The search concerned ZrAl3 (I4/mmm): at which pressure would its lattice parameter a be 3.919 Å, within 0.004 Å? It was carried out with r2SCAN in VASP. No settings other than 0, 2.5, 5 and 7.5 GPa could be used for the runs.

The first run, at 5 GPa, gave 3.945 Å. So far the result had been too high. It is known that pressure usually shortens the lattice parameters. The search therefore moved to 7.5 GPa, and this gave 3.921 Å. This lay within the tolerance of the target, and the search ended there after two runs.